Take 8 crystals with the Heusler structure. We're looking for a Fermi velocity of 5.9 ×10⁵ m/s, to within 0.2 ×10⁵ m/s. We compute one candidate at a time, with PW91 in PySCF. The geometries here were relaxed with PBE first. These calculations used them as they were. We don't have to calculate the mean atomic mass. It's already known for every candidate:

| candidate | mean atomic mass (u) |
|---|---|
| TaWMo2 | 139.2 |
| MnNi2Si | 50.1 |
| MnCo2Si | 50.2 |
| LiGdHg2 | 141.3 |
| LiNdHg2 | 138.1 |
| MnFe2Si | 48.7 |
| LiErHg2 | 143.8 |
| LiSmHg2 | 139.6 |

We look at earlier results for crystals with the Heusler structure. Those with a higher mean atomic mass mostly show a higher Fermi velocity. So we choose with that in mind.

The first run is LiErHg2, and it gives 6.5 ×10⁵ m/s. That's above the target. We go for a lower mean atomic mass: LiNdHg2, with 138.1 u. Result: 1.0 ×10⁵ m/s. That's below the target. We go for a higher mean atomic mass: LiSmHg2, with 139.6 u. Result: 1.4 ×10⁵ m/s. Below target. Next is LiGdHg2, whose mean atomic mass is higher, at 141.3 u. We get 5.8 ×10⁵ m/s. So this is the crystal we were looking for.